## Screening crystals of three elements for a chosen value of the effective electron mass

Using rSCAN in GPAW, we calculate the effective electron mass of 15 crystals of three elements one at a time until one comes to 0.181 mₑ, within 0.020 mₑ. The geometries used here come from an earlier relaxation with r2SCAN.

From earlier calculations, the candidates have these values of band gap:

<table>
<tr><th>candidate</th><th>structure</th><th>band gap (eV)</th></tr>
<tr><td>Sr3WO6</td><td>R-3</td><td>3.642</td></tr>
<tr><td>Cs3AuSe</td><td>P6_3/mmc</td><td>2.027</td></tr>
<tr><td>MnCdSe2</td><td>Cm</td><td>1.377</td></tr>
<tr><td>Al6As5P</td><td>Pm</td><td>1.687</td></tr>
<tr><td>KSnAs</td><td>P6_3mc</td><td>0.631</td></tr>
<tr><td>In5As3P2</td><td>Imm2</td><td>0.347</td></tr>
<tr><td>Ag3SCl</td><td>R3</td><td>0.956</td></tr>
<tr><td>CsGeI3</td><td>R3m</td><td>1.129</td></tr>
<tr><td>K2CdCl4</td><td>I4/mmm</td><td>3.894</td></tr>
<tr><td>Ga2CdSe4</td><td>I-4</td><td>1.925</td></tr>
<tr><td>YIn5N6</td><td>P-3m1</td><td>0.788</td></tr>
<tr><td>Cs3KF4</td><td>Pm-3m</td><td>5.826</td></tr>
<tr><td>Ga5As3P2</td><td>Imm2</td><td>1.441</td></tr>
<tr><td>Al4SbAs3</td><td>Pmm2</td><td>1.157</td></tr>
<tr><td>LiScSe2</td><td>I4_1/amd</td><td>1.249</td></tr>
</table>

For crystals of three elements, previous results suggest that the effective electron mass is mostly larger where the band gap is larger. The choice is guided by this.

We start with Ga5As3P2, whose effective electron mass comes out as 0.083 mₑ.

That is too low, so next we take a crystal with a larger band gap: Ga2CdSe4, whose band gap is 1.925 eV. It gives 0.165 mₑ.

This is the crystal we were looking for, and the search ends here.